At which strain along [100] under uniaxial stress does the transverse strain of Si4Ge3C (Amm2) reach 0.8 %, within 0.1 %? I answer this with PBEsol calculations in GPAW 26.7.0. Available settings: -3, -1.5, +1.5 and +3 %. Calculations at other settings are not possible.

At -1.5 %, the result is 0.4 %.

The value so far is too low. Since a crystal that is stretched in one direction usually shrinks across it, I moved to -3 %, which gives 0.8 %.

It matches the target of 0.8 % within the tolerance. Search complete.